This search covered 9 crystals of three elements and sought a band gap of 4.9 eV, within 0.2 eV. Each candidate was calculated individually with LDA using CP2K. The calculations were carried out on structures relaxed with r2SCAN. Each candidate is listed below together with its known mean atomic mass.

| candidate | structure | mean atomic mass (u) |
|---|---|---|
| CaCO3 | P321 | 20.02 |
| AlIn3N4 | Cm | 53.43 |
| Co2NiSi6 | I4/mmm | 38.34 |
| Na3CrCl6 | P-31c | 33.37 |
| ScIn3N4 | Pm | 55.68 |
| Sc5Al3N8 | P3m1 | 26.11 |
| Hg6TeS5 | C2 | 124.29 |
| CsCuCl2 | Cmcm | 66.84 |
| ScAlO3 | R3c | 23.99 |

Earlier results for crystals of three elements showed that those with a higher mean atomic mass mostly had a smaller band gap. This trend guided the choice of candidates.

1. The calculation for AlIn3N4, the first candidate, yielded 0.4 eV.
2. As the result was too low, CaCO3 followed, with a lower mean atomic mass of 20.02 u. It gave 4.9 eV.

This crystal was accordingly the one sought, and no further candidates were examined after two runs.